**Tuning the minimum direct gap of ZnTe (zinc blende) by thickness of a film with (110) faces**

Goal: find the thickness of a film with (110) faces that brings the minimum direct gap of ZnTe (zinc blende) to 2.62 eV, give or take 0.01 eV. Method: HSE06, code: VASP 6.6.1. Before these calculations, all structures had been relaxed with PBE. Runs are possible only at 4.4, 6.6, 8.7 and 10.9 Å.

A first calculation at 10.9 Å yields 2.50 eV. Because the first run already used an extreme setting and its value was too low, the search can only move in one direction. We tried 6.6 Å next, which gives 2.64 eV. The target lies between the results at 6.6 Å and 10.9 Å, so the next run is at 8.7 Å, between the two. It gives 2.62 eV. That meets the target of 2.62 eV within the tolerance, so no further runs are needed.